At which pressure does the volume per atom of Be2C (Fm-3m) reach 6.59 Å³, within 0.01 Å³? Calculations with PBEsol in the unnamed plane-wave code are used to find out. Runs can be performed at 0, 0.3, 0.7, 1.5, 3, 5, 7.5 and 10 GPa and at no other settings.

A first calculation at 1.5 GPa yields 6.63 Å³.

So far the result is too high. It is known that pressure lowers the volume per atom. The search therefore moves to 3 GPa, which gives 6.58 Å³.

This meets the tolerance. The search is complete.

By interpolation between the runs, the value of exactly 6.59 Å³ falls at about 2.700 GPa.